Which of 12 crystals that contain oxygen has a volume per atom of 20.63 Å³, within 0.20 Å³? Volume per atom is calculated for one candidate at a time with PET-MAD-S 1.6 in UPET.

Mean atomic mass is already known for each candidate:

```
candidate,structure,mean atomic mass (u)
BaSrMgWO6,F-43m,53
Mg3P2O8,P2_1/c,20
ScGaO3,R-3,33
V2Zn2O7,C2/m,31
TaGaO4,I4_1/amd,52
SiGeO4,Pmn2_1,27
Ga2CdO4,spinel,45
AlTlO2,Fd-3m,66
In2O,Pn-3m,82
TiGeO3,P4mm,34
Ba2ZrPbO6,Fm-3m,67
WSnO5,Pc,55
```

In earlier results for crystals that contain oxygen, mean atomic mass and volume per atom mostly rise together: a higher mean atomic mass means a larger volume per atom. This informs which candidate is tried.

WSnO5 is calculated first. Result: 13.56 Å³. The result falls short of the target. The next choice, In2O, has a higher mean atomic mass of 82 u and gives 20.65 Å³. This crystal fits the search, which ends after two runs.